Searching films with (0001) faces for a chosen surface energy

The task is to find, among 11 films with (0001) faces, a crystal whose surface energy is 0.49 J/m², to within 0.09 J/m². Each candidate is calculated in turn with PBE in Quantum ESPRESSO 7.5.

Each candidate's mean nearest-neighbour distance has been calculated before, and the values are summarised below.

```
candidate	crystal structure	film	mean nearest-neighbour distance (Å)
TiW4(0001)	R-3m	4.6 Å	2.50
Cd(0001)	hcp	10.6 Å	3.03
HfSn2(0001)	P6_222	7.7 Å	3.00
Y2O3(0001)	R-3c	5.0 Å	2.11
In(0001)	P6_3/mmc	19.4 Å	3.34
Ru(0001)	hcp	6.4 Å	2.60
Tc(0001)	hcp	8.8 Å	2.59
LiAg2(0001)	P-3m1	6.9 Å	2.73
Mg3Au(0001)	P6_3/mmc	17.2 Å	2.77
Li(0001)	hcp	12.7 Å	2.99
La2O3(0001)	P-3m1	12.4 Å	2.44
```

In earlier results for films with (0001) faces, the mean nearest-neighbour distance and the surface energy have mostly moved in opposite directions, so that a larger mean nearest-neighbour distance usually means a lower surface energy. We follow this pattern when choosing the next candidate.

1. The search starts with Cd(0001), which gives 0.21 J/m².
2. That is too low, so the next candidate should have a smaller mean nearest-neighbour distance: Li(0001), at 2.99 Å. It gives 0.51 J/m².

This crystal therefore meets the target, and the search stops after two runs.